### A wanted mean nearest-neighbour distance for Si5Ge (P3m1), reached by changing the strain along [11-20] under uniaxial stress

Goal: the strain along [11-20] under uniaxial stress at which the mean nearest-neighbour distance of Si5Ge (P3m1) reaches 2.3510 Å, within 0.0002 Å. Calculations use LDA in GPAW. The available settings are -2.4, -1.2, 0, +1.2 and +2.4 %. No others can be run.

First setting 0 %. The value comes out as 2.3503 Å. Stretching a crystal usually moves its atoms apart. The value so far is too low. So +1.2 % is tried next. It gives 2.3509 Å. The value is within the tolerance. The target was 2.3510 Å. Runs made: two runs.